We sought the pressure at which the longitudinal speed of sound of LaS (rock salt) reaches 5.41 km/s, within 0.02 km/s, using PBEsol calculations in VASP. Runs can be carried out only at 0, 2, 4 and 6 GPa, with no intermediate settings.

At 0 GPa, the initial run returns 5.05 km/s. With the first run placed at one end of the range of settings and its result too low, all remaining candidates lie on a single side. Among them, 4 GPa comes next, and it gives 5.29 km/s. A straight line through the last two runs reaches the target at about 6.0 GPa. The nearest available setting is 6 GPa, which gives 5.40 km/s. The target is met at 6 GPa, where we obtain 5.40 km/s, after a total of three runs.